Our goal is a crystal with a lattice parameter a of 10.03 Å, allowing 0.08 Å either way. There are 11 crystals of space group F-43m that contain sulfur to choose from, and each calculation, done with SevenNet-0 in SevenNet 0.13.0, covers one of them.

The table below gives the mean atomic mass of each candidate, which is known beforehand.

| candidate | mean atomic mass (u) |
|---|---|
| MoTeS | 85.2 |
| TaTeS | 113.5 |
| V4GaS8 | 40.8 |
| HgSO4 | 49.4 |
| ReTeS | 115.3 |
| Cd2SeS | 84.0 |
| V4FeS8 | 39.7 |
| Cr4AlCuS8 | 39.6 |
| ZnSO4 | 26.9 |
| V4AlS8 | 37.5 |
| MnCr4FeS8 | 41.1 |

This trend holds for crystals of space group F-43m that contain sulfur in earlier results: a higher mean atomic mass mostly comes with a larger lattice parameter a. It helps us decide which candidate to try.

The first candidate is Cd2SeS. Its lattice parameter a comes out as 12.16 Å. Since the result exceeds the target, the next candidate has a lower mean atomic mass. This is V4AlS8 (37.5 u), which gives 9.71 Å. Using a linear estimate through the last two points, we aim for a mean atomic mass of about 43.6 u. That leads us to MnCr4FeS8, with 41.1 u, and the result is 10.01 Å. The result is close enough, so the search can stop here with this crystal.